At which biaxial strain in the (0001) plane does the band gap of SrGaGeH (P3m1) come to 0.19 eV, within 0.01 eV? We answer this with PBE calculations in FLEUR MaX-R8.1. The calculations start from structures previously relaxed with PBEsol. Calculations are available only at 0, +0.5, +1 and +1.5 %.

The first run, at 0 %, gives 0.49 eV. The first run sat at the edge of the available settings and exceeded the target. The search therefore moved inward to +0.5 %, where the result was 0.42 eV. Since the last step approached the target without reaching it, we go further, to +1 %, and obtain 0.30 eV. Drawing a straight line through the last two results gives about +1.46 % for the target. At +1.5 %, the nearest setting available, the result is 0.19 eV. This value falls within the tolerance, and no further runs are needed.